## Search among crystals of space group R-3m that contain sulfur for a set elastic constant C12

Which of 13 crystals of space group R-3m that contain sulfur has an elastic constant C12 of 40.4 GPa, within 1.0 GPa? We calculate the elastic constant C12 one candidate at a time with MACE-MPA-0+D3(BJ) in MACE 0.3.16. For each candidate, the mean nearest-neighbour distance is known from earlier calculations and is shown below.

```
candidate   mean nearest-neighbour distance (Å)
Bi2S3                                    2.7779
Cs2ZnS2O6                                1.8970
Bi3SbS6                                  2.7316
CuInS2                                   2.2362
KBiS2                                    2.9208
MgAl2Se2S2                               2.3018
GaCuS2                                   2.1917
KSbS2                                    2.8768
Cs2MgS2O6                                1.8950
Y2Te2S                                   2.9273
Cs2HgS2O6                                1.9301
KYS2                                     2.8510
Sn2SeS3                                  2.5955
```

Candidates are chosen using a trend seen in earlier results for crystals of space group R-3m that contain sulfur. Those with a larger mean nearest-neighbour distance mostly show a lower elastic constant C12.

We begin with Y2Te2S, which gives 0.9 GPa. Since the value is below the target, we turn to Cs2HgS2O6, with a smaller mean nearest-neighbour distance of 1.9301 Å. It returns 58.9 GPa. A straight line through the last two results puts the target at a mean nearest-neighbour distance of about 2.2482 Å. Of the remaining candidates, CuInS2 comes nearest (2.2362 Å), and it gives 40.2 GPa. That meets the target of 40.4 GPa within the tolerance. The search ends here, after three runs.